The goal is to find the biaxial strain in the (001) plane at which the strain normal to the plane for Ga3AlN4 (P-43m) comes to -2.257 %, within 0.200 %. I ran r2SCAN+D3(BJ) calculations in GPAW at several settings. We can only run at -2, -1, +1 and +2 %, which means the closest match among those is the best we can report.

The first setting tried is +1 %, which gives -1.139 %.

As the value is too high and a crystal that is stretched in a plane usually gets thinner across it, the search shifts to +2 %. That run gave -2.349 %.

This one is inside the tolerance, which ends the search.

Between the calculated settings, interpolation puts exactly -2.257 % at around +1.92 %.